**Screening crystals that contain aluminium for a particular transverse speed of sound**

Among 13 crystals that contain aluminium, the search is for a crystal with a transverse speed of sound of 2.878 km/s, allowing 0.050 km/s. Each candidate's transverse speed of sound is computed in turn with PET-OMat-S in UPET. The table below gives the known mean atomic mass of every candidate.

| candidate | structure | mean atomic mass (u) |
|---|---|---|
| AlIn2N3 | Cm | 50 |
| K2NaAlAs2 | Ibam | 46 |
| Ta3AlRu2 | P4/mmm | 129 |
| AlSb | Pa-3 | 74 |
| Ti2AlMo | Heusler | 55 |
| TaAl12 | Im-3 | 39 |
| AlIn3BiAs3 | Amm2 | 101 |
| Nb3Al3Ru2 | Pmm2 | 70 |
| Mg2AlCuSe4 | I-42m | 57 |
| Al5Ni4Pt | P4/mmm | 56 |
| TaAlNiRu | P4mm | 92 |
| Al8SbAs2P5 | R3m | 40 |
| Sc2AlBiO6 | R3 | 42 |

Among crystals that contain aluminium, previous calculations indicate that a higher mean atomic mass usually goes with a lower transverse speed of sound. This trend informs which candidate to examine next.

The search starts with TaAlNiRu, which gives 2.349 km/s. The result falls short of the target, and the search turns to a lower mean atomic mass. The choice is Mg2AlCuSe4, at 57 u, which yields 2.390 km/s. The last result lies below the target, which points to a crystal with a lower mean atomic mass. TaAl12, at 39 u, produces 3.071 km/s. Too high, then. Moving to a higher mean atomic mass leads to AlIn2N3 (50 u), for which the calculation returns 3.454 km/s. The outcome for AlIn2N3 runs against the rule of thumb and takes the value away from the target. Other factors besides the mean atomic mass must play a part, and the search continues. With the value above the target, Al5Ni4Pt is chosen for its higher mean atomic mass of 56 u. Its result is 2.872 km/s. This crystal fulfils the requirement, and no further candidates need to be examined.